## Setting the strain along [010] under uniaxial stress for a target mean nearest-neighbour distance in Al4AsP3 (Amm2)

Calculations with PBEsol in VASP are used to find the strain along [010] under uniaxial stress at which the mean nearest-neighbour distance of Al4AsP3 (Amm2) comes to 2.388 Å, within 0.001 Å. The available runs cover -1.2, 0, +1.2 and +2.4 % and nothing in between.

Starting from 0 %, the calculation gives 2.379 Å. It is known that stretching a crystal usually moves its atoms apart. With the current value too low, the search moves to +2.4 % and obtains 2.388 Å. The run at +2.4 % gives 2.388 Å, close enough to 2.388 Å, and the search ends after two runs.